Finding a crystal with a given minimum direct gap among crystals that contain zinc

Which of 11 crystals that contain zinc has a minimum direct gap of 2.5 eV, within 0.1 eV? To answer this, the minimum direct gap of one candidate after another is calculated with HSE06@PBE in GPAW 26.7.0. Structural relaxation was carried out in advance with rev-vdW-DF2, and the values were calculated for those structures.

The following table lists the candidates together with their known mean atomic mass.

| candidate | mean atomic mass (u) |
|---|---|
| ZnSn7S8 (Cm) | 72.1 |
| Zn2GeTe3 (P3m1) | 97.7 |
| Zn3CO (R32) | 44.8 |
| ZnPbSe2 (R3m) | 107.6 |
| ZnSnTe2 (R3m) | 109.8 |
| MgZn2SnO4 (Cm) | 42.2 |
| ZnSnO2 (P4/nmm) | 54.0 |
| ZnPtO2 (P4/nmm) | 73.1 |
| ZnPbNCl (P3m1) | 80.5 |
| ZnGeO2 (Cm) | 42.5 |
| ZnGe2Sn3O6 (P4mm) | 55.2 |

Among crystals that contain zinc, a higher mean atomic mass has mostly gone together with a smaller minimum direct gap in earlier results, and the search uses this as a guide.

Starting with Zn2GeTe3, we obtain 1.7 eV. Since the last result is too low, ZnPtO2 is chosen next for its lower mean atomic mass of 73.1 u. The calculation gives 2.1 eV. Joining the last two results with a straight line points to a mean atomic mass of about 48.5 u. Among those still untried, Zn3CO (44.8 u) is nearest, and its result is 2.5 eV. The result falls within the tolerance, so this crystal is the one sought, found after three runs.